Which biaxial strain in the (001) plane gives the target density of states near the Fermi level in Zr2Ni (I4/mcm)

Aim: find the biaxial strain in the (001) plane at which Zr2Ni (I4/mcm) has a density of states near the Fermi level of 0.911 states/eV per atom, within 0.007 states/eV per atom. Method: LDA, run in VASP 6.6.1. Calculations are limited to -2.4, -1.2, 0, +1.2 and +2.4 %.

The search begins at 0 %, which gives 0.971 states/eV per atom. The value is above the target. With only one run the direction is unclear, so -1.2 % is tried next, giving 0.933 states/eV per atom. The last two runs, joined by a straight line, point to about -1.9 %. The run is made at -2.4 %, the nearest setting, and gives 0.913 states/eV per atom. This lies close enough to the target of 0.911 states/eV per atom, and the search stops after three runs.